The pressure at which ZrAl2PbO6 (P4/mmm) reaches the wanted minimum direct gap

You wanted to know what pressure brings the minimum direct gap of ZrAl2PbO6 (P4/mmm) to 2.70 eV, give or take 0.01 eV. I ran PBE calculations in SIESTA to find out. I should mention that the crystal structures were relaxed beforehand with PBEsol, not with the method used here. The calculations can only be run at 0, 4, 8, 12 and 16 GPa.

The first run, at 0 GPa, gave 2.64 eV.

The first run used a setting at one end of the range, and its result was too low. That leaves only the settings on one side, so I tried 8 GPa next, which gave 2.70 eV. That falls within the tolerance, so no further runs were needed.